Suppose we want the density of Sc3InN4 (C2/m) to be 5.59 g/cm³, within 0.01 g/cm³. At which biaxial strain in the (001) plane does this happen? We find out through calculations with PBEsol, run in Quantum ESPRESSO 7.5. Only -1, 0, +1 and +2 % are available as settings for the runs, and any answer must be chosen from among them.

At 0 %, the starting point of the search, the result is 5.52 g/cm³.

Because the current value is too low, we need to push it the other way. Here a basic physical fact helps: stretching a crystal usually lowers its density. Following it, we choose −1 % and obtain 5.59 g/cm³. That result is close enough to the target, 5.59 g/cm³, and the search ends after two runs.